**Search for the strain along [010] under uniaxial stress that yields a specified band gap in B5P4N (Cm)**

The strain along [010] under uniaxial stress at which the band gap of B5P4N (Cm) reaches 0.63 eV, within 0.01 eV, is determined from calculations with PBEsol in VASP. The settings accessible to the calculations are restricted to -3, -2, -1 and 0 %.

A first run at 0 % gives 0.67 eV.

With the first run placed at the extreme setting and its value too high, all remaining candidates lay on one side. Of these, -2 % was calculated next and yielded 0.54 eV.

The last two runs define a straight line that meets the target near -0.6 %. The closest setting that can be used is -1 %, which gives 0.62 eV.

This is within the tolerance of the target, 0.63 eV, and the search was ended after three runs.